At which share of As replaced by P does the band gap of AlAsO4 (I-4) come to 4.7 eV, within 0.1 eV? Calculations with PBEsol, performed in GPAW, are used to answer this. Calculations are available only at the following settings: 0, 25, 50, 75 and 100 %.

The search begins at 75 %, which gives 5.0 eV. Since the result exceeds the target and the direction is not yet known, a further run is made at 100 %, giving 5.7 eV. Since the last step was in the wrong direction, the search turns to 25 %, on the opposite side, which yields 4.5 eV. The target lies between the results at 25 % and 75 %, so the next run is made at 50 %, between the two. It gives 4.7 eV. This is within the tolerance of the target, and the search ends.